The aim is to find, among 13 crystals that contain sulfur, a crystal whose effective hole mass is 0.533 mₑ within 0.030 mₑ. Each candidate is calculated in turn with PBE in CP2K. The crystal structures were relaxed beforehand with r2SCAN. The table lists the minimum direct gap for each candidate, taken from earlier calculations.

```json
[
  {"candidate": "CdPbSeS", "structure": "P3m1", "minimum direct gap (eV)": 0.8},
  {"candidate": "Zr3HfS8", "structure": "P1", "minimum direct gap (eV)": 1.1},
  {"candidate": "Cd4Te2SeS", "structure": "Pm", "minimum direct gap (eV)": 0.6},
  {"candidate": "AgSbSeS", "structure": "R3m", "minimum direct gap (eV)": 0.9},
  {"candidate": "CdS", "structure": "P6_3mc", "minimum direct gap (eV)": 1.1},
  {"candidate": "Mg3Zn5S8", "structure": "Pm", "minimum direct gap (eV)": 2.5},
  {"candidate": "HfSiS4", "structure": "I4_1/amd", "minimum direct gap (eV)": 1.7},
  {"candidate": "Mg3Zn2Cd3S8", "structure": "Pm", "minimum direct gap (eV)": 1.9},
  {"candidate": "Cd6Te4SeS", "structure": "P3", "minimum direct gap (eV)": 0.4},
  {"candidate": "ZnHgS2", "structure": "P6_3mc", "minimum direct gap (eV)": 0.4},
  {"candidate": "TaAu3Te2S2", "structure": "Cmm2", "minimum direct gap (eV)": 1.2},
  {"candidate": "Si2GeSnS8", "structure": "P3", "minimum direct gap (eV)": 1.1},
  {"candidate": "ZnS", "structure": "P6_3mc", "minimum direct gap (eV)": 2.1}
]
```

Among crystals that contain sulfur, a larger minimum direct gap mostly goes with a larger effective hole mass, according to earlier results. The choice of candidate follows this.

The first calculation, for ZnS, gives 0.396 mₑ. Since the value is too low, Mg3Zn5S8 follows, with its larger minimum direct gap of 2.5 eV. The result is 0.525 mₑ. Its result matches the target of 0.533 mₑ within the tolerance, and the search stops after two runs.